I wanted to find the pressure at which Zr2HfTiO8 (Pmm2) has a density of 7.45 g/cm³ (tolerance 0.01 g/cm³), so I ran SIESTA with LDA at several settings. Runs are possible only at 0, 3, 6 and 12 GPa.

Starting at 0 GPa, I got a value of 7.30 g/cm³. The value so far was too low. Since pressure raises the density, I knew which side to go to, and the next run at 3 GPa gave 7.38 g/cm³.

Following a straight line through the last two results, I expected the target near 5.6 GPa. So I tried 6 GPa, the nearest setting, and got 7.45 g/cm³. This is close enough to 7.45 g/cm³, and the search ended with that run.